Target: a band gap of 4.736 eV for Sc2HfO5 (Cmc2_1), within 0.008 eV, set by strain along [100] under uniaxial stress. Runs use PBEsol in VASP 6.6.1. The choice of setting is restricted to -3.6, -2.4, -1.2 and 0 %.

A first run at -3.6 % yields 4.757 eV. The first run used an extreme setting and gave a value that is too high, which leaves settings on one side only. The next is -1.2 %, giving 4.671 eV. The results at -3.6 % and -1.2 % bracket the target. A run at -2.4 %, between them, gives 4.733 eV. This meets the target within the tolerance, and no further runs are needed. Between the runs, interpolation gives 4.736 eV at about -2.55 %.